We are looking for a crystal with a minimum direct gap of 0.647 eV, give or take 0.050 eV, among 12 crystals that contain cadmium. Each candidate is calculated in turn with r2SCAN, using VASP 6.6.1. The geometries used here come from an earlier relaxation with PBEsol. For guidance, the known mean atomic mass of each candidate:

| candidate | structure | mean atomic mass (u) |
|---|---|---|
| Cd6TeSe4S | P3m1 | 96 |
| MgCd2Se3 | P3m1 | 81 |
| BaCdWMoO8 | I-4 | 55 |
| MgAlGa3CdSe8 | R3m | 72 |
| SrCd2As2 | P-3m1 | 92 |
| MgCd3S4 | Cmmm | 61 |
| Zn5CdO6 | R3 | 45 |
| VCdBiO6 | P-1 | 52 |
| MgCd3Se2S2 | Amm2 | 73 |
| Cd3HgSe4 | P-43m | 107 |
| CdCu2SnTe4 | I-42m | 109 |
| Cd4Te2SeS | R3m | 102 |

For crystals that contain cadmium, earlier data show a smaller minimum direct gap mostly accompanying a higher mean atomic mass. That trend informs which candidate comes next.

Starting with MgCd3S4: 0.728 eV. Since that is too high, MgAlGa3CdSe8 is run next for its higher mean atomic mass (72 u). It gives 1.188 eV. MgAlGa3CdSe8 does not follow the rule of thumb: its result is further from the target. Mean atomic mass alone is not enough to guide the choice, and we go on. As the result is above the target, the next candidate should have a higher mean atomic mass. MgCd2Se3, at 81 u, comes out at 1.587 eV. With MgCd2Se3 the value moved away from the target rather than towards it, which shows that mean atomic mass is not the whole story. The search continues. As the result is above the target, the next candidate should have a higher mean atomic mass. Cd3HgSe4, at 107 u, comes out at 0.619 eV. That is the one. Four runs in all.